Calculations with r2SCAN+rVV10 (unnamed code) were used to establish which share of Ge replaced by Si brings the lattice parameter a of GeSnO4 (Cmmm) to 6.240 Å, with a tolerance of 0.009 Å. Runs are restricted to 0, 25, 50, 75 and 100 %.

Starting at 75 %, the calculation yields 6.283 Å.

This is above the target, and since a single run does not show which direction to take, a second run follows at 100 %, giving 6.238 Å.

Thus 100 % is the setting sought, with 6.238 Å, reached in two runs.